Problem: find the share of Ba replaced by Sr for which the calculated density of BaTiO3 (R3m) lies within 0.040 g/cm³ of 4.927 g/cm³. Method: PBE, in GPAW. Only the following settings are available for runs: 0, 33.3, 66.7 and 100 %.

A first calculation at 0 % yields 5.750 g/cm³. The result at the extreme setting exceeds the target, which leaves settings on a single side. Of these, 33.3 % is the next to run, and it returns 5.503 g/cm³. We moved in the right direction, but not far enough. The next run, at 66.7 %, gives 5.234 g/cm³. Not far enough yet. The next setting along the same direction is 100 %, and it gives 4.939 g/cm³. That is within the tolerance, and the search is complete.